Screening crystals that contain gallium by minimum direct gap

Goal: among 15 crystals that contain gallium, one with a minimum direct gap of 1.7 eV, within 0.1 eV. The minimum direct gap is calculated per candidate with PBEsol in GPAW. Previous calculations provide the formation energy of each candidate. The table lists them.

```
candidate     structure  formation energy (eV/atom)
Al2GaIn3Sb6       P-4m2                     -0.0893
GaSnF5             Immm                     -2.4193
Al3GaOs2             C2                     -0.4426
Cs2Ga2Br3Cl3       Fmm2                     -1.4120
AlGaCu2Te4           Pc                     -0.2729
LuGaO3         P6_3/mmc                     -2.7478
GaCu2BSe4           I-4                     -0.2872
Al4GaAs5             Cm                     -0.4051
AlGa2As3             Cm                     -0.3471
GaCuSe2           I-42d                     -0.4621
Ga2Cu2SeS3           C2                     -0.5739
SrLi3GaTe4        P-43m                     -0.6973
GaCdSbS4            I-4                     -0.3854
CsGaSe3          P2_1/c                     -0.7777
Rb2GaInSe4        I-42m                     -0.9037
```

For crystals that contain gallium, earlier results link a higher formation energy to a smaller minimum direct gap in most cases. The choice of candidates follows this rule.

First we calculate SrLi3GaTe4: the minimum direct gap is 0.8 eV. This is too low, so the next candidate has a lower formation energy: Rb2GaInSe4, with -0.9037 eV/atom. It gives 1.9 eV. Drawing a straight line through the last two results gives a formation energy of about -0.8662 eV/atom for the target. Next, then, is CsGaSe3 (-0.7777 eV/atom), with 1.7 eV. With this result the target of 1.7 eV is met, and the search among the crystals is complete.